### A beginner's guide to choosing among crystals of four elements by effective electron mass

Using PBE in GPAW, we calculate the effective electron mass of one candidate at a time, looking among 12 crystals of four elements for one that gives 0.614 mₑ within 0.030 mₑ.

Earlier calculations give the minimum direct gap for every candidate, as shown in the following table.

| candidate | structure | minimum direct gap (eV) |
|---|---|---|
| BaZrAl2O6 | P4/mmm | 2.106 |
| Al2GaInS6 | R3 | 1.456 |
| HfSiSnO6 | P2 | 3.407 |
| ZrPbSeO2 | P4/mmm | 1.106 |
| Li2Ag2BrCl3 | Pmm2 | 2.459 |
| CsTlPb2F6 | R3 | 3.911 |
| Li2PbTeO6 | R3 | 1.060 |
| Mg2Cd2TeSe3 | P3m1 | 0.929 |
| Mg3Cd3SeS5 | P3m1 | 1.632 |
| BaCdSn2O6 | R3 | 1.462 |
| Li2NbAsO6 | R3 | 2.710 |
| CaCdC2O6 | R-3 | 4.156 |

When we look at earlier results for crystals of four elements, a larger minimum direct gap tends to go with a larger effective electron mass. That gives us a sensible way to choose. Starting with HfSiSnO6, we get an effective electron mass of 0.829 mₑ. To bring the value down toward the target, we try Li2NbAsO6, with a smaller minimum direct gap of 2.710 eV. The result is 1.042 mₑ. Against our expectation, Li2NbAsO6 gives a result further from the target. Clearly more than the minimum direct gap matters here, and we carry on. To bring the value down toward the target, we try ZrPbSeO2, with a smaller minimum direct gap of 1.106 eV. The result is 0.139 mₑ. A linear estimate from the last two results suggests a minimum direct gap of about 1.950 eV. Among the crystals still left, BaZrAl2O6 is nearest, at 2.106 eV. Its result is 0.625 mₑ. This crystal matches the target closely enough, and the search is complete.